Among 12 films that contain cadmium, I search for an electron affinity of 3.909 eV within 0.040 eV, using AM05 in SIESTA for one candidate after another. The table gives the band gap of each candidate, taken from earlier calculations.

| candidate | crystal structure | film | band gap (eV) |
|---|---|---|---|
| MgCd2HgSe4(010) | Cm | 8.6 Å | 1.6 |
| Cd3Hg3Te2Se4(11-20) | – | 7 Å, Se at the surface | 1.0 |
| Cd3Hg3Te2S4(11-20) | – | 7 Å, S at the surface | 0.8 |
| Cd3TeSeS(010) | Cm | 8.7 Å | 1.7 |
| ZnCd2SeS2(11-20) | P3m1 | 6.2 Å | 2.0 |
| HgCdTe2(11-20) | P3m1 | 6.9 Å | 1.7 |
| CdSiP2(11-20) | – | 8 Å, P at the surface | 0.5 |
| Zn3Cd2S5(11-20) | R3m | 5.9 Å | 2.5 |
| Cd2SeS(11-20) | R3m | 6.3 Å | 1.8 |
| CdHgTeSe(11-20) | R3m | 8.9 Å | 1.1 |
| Cd2Si2SbP3(11-20) | – | 8 Å, Sb at the surface | 0.4 |
| Cd2Si2AsP3(11-20) | – | 8 Å, As at the surface | 0.5 |

Among films that contain cadmium, those with a larger band gap have mostly shown a smaller electron affinity in earlier results. I relied on this when selecting candidates.

I start with ZnCd2SeS2(11-20), whose electron affinity comes out at 3.632 eV.

Too low, so next comes MgCd2HgSe4(010) with a smaller band gap of 1.6 eV, giving 4.258 eV.

A linear estimate gives a band gap of about 1.8 eV. The nearest remaining candidate is Cd2SeS(11-20) with 1.8 eV, and its result is 3.928 eV.

It matches the target of 3.909 eV, so the search ends with this crystal.